At which strain along [0001] under uniaxial stress does the mean nearest-neighbour distance of AlInCdO4 (R3m) reach 1.9936 Å? A deviation of 0.0007 Å is allowed. The runs use PBEsol in GPAW 26.7.0. The settings at which a calculation may be performed are restricted to -1.5, -1, -0.5 and 0 %.

The search begins at 0 %. There the value is 1.9979 Å. So far the result was too high. It is known that stretching a crystal usually moves its atoms apart. That pointed to -1 % as the next setting. The run gave 1.9916 Å. A straight line through the last two runs reaches the target at about -0.68 %. The nearest available setting is -0.5 %. It gives 1.9949 Å. The search ends without a match. -1 % and -0.5 % are neighbouring settings. Their results bracket 1.9936 Å. Both miss the tolerance. -0.5 % comes closest, with 1.9949 Å. Linear interpolation puts the target at about -0.70 %.